At which biaxial strain in the (0001) plane does the volume per atom of AlN (wurtzite) reach 10.374 Å³, to within 0.010 Å³? Calculations with PBEsol in Quantum ESPRESSO 7.5 can answer that. The search is confined to -1, -0.5, 0, +0.5 and +1 %, as these are the only settings at which runs can be made.

A first calculation is made at 0 %. It returns 10.479 Å³. The result so far is too high, and physics points the way: stretching a crystal usually gives it more volume. Moving accordingly to −1 % gives 10.331 Å³.

Drawing a straight line through the last two results points to roughly −0.71 %. The closest setting on offer, −0.5 %, yields 10.405 Å³. The two neighbouring settings −1 % and −0.5 % straddle the target of 10.374 Å³, but neither result is close enough to count. The smaller miss belongs to −0.5 %, with 10.405 Å³. Joining the two results with a straight line puts the target at about −0.71 %.

All the runs mentioned so far appear in the table below, listed in the order in which they were made.

\begin{tabular}{lr}
\hline
strain (\%) & volume per atom (Å³) \\
\hline
0 & 10.479 \\
-1 & 10.331 \\
-0.5 & 10.405 \\
\hline
\end{tabular}